**Pressure required for a target change in volume per atom in InB3SbN3 (Pmm2)**

This search determines the pressure that gives InB3SbN3 (Pmm2) a change in volume per atom of −22.45 % within 0.80 %. Each run is a PBE+D3(BJ) calculation in VASP. No runs can be made at settings other than 2, 4, 6 and 8 GPa.

A first run at 8 GPa yields −26.35 %. Starting from an extreme setting gave a value that is too low. That leaves settings on one side only, and the next run, with 4 GPa, gives −16.49 %.

A linear estimate based on the last two runs gives roughly 6.4 GPa. The next run uses 6 GPa, nearest to that, and yields −22.70 %. With this result the target of −22.45 % is met within the tolerance, after three runs in total.

Runs described in this section are collected below in the order they were carried out.

<table>
<tr><th>pressure (GPa)</th><th>change in volume (%)</th></tr>
<tr><td>8</td><td>−26.35</td></tr>
<tr><td>4</td><td>−16.49</td></tr>
<tr><td>6</td><td>−22.70</td></tr>
</table>